# In search of the right shear strain between [110] and [001]: the band gap of ZnS (zinc blende)

The aim here is to find the shear strain between [110] and [001] at which ZnS (zinc blende) attains a band gap of 2.679 eV, to within 0.010 eV. The answer comes from calculations with r2SCAN+D3(BJ)-ATM, run in the unnamed plane-wave code. Within this study, a crystal can be computed at 0, +2.25, +4.5 and +6.75 % only.

The first run, at 0 %, gives 2.754 eV.

With the extreme setting of the first run giving too high a result, every remaining candidate lay on a single side of it. Of these, +2.25 % was tried next, and the calculation returned 2.684 eV. This satisfies the requirement. The setting +2.25 % gives 2.684 eV, close enough to 2.679 eV, after two runs.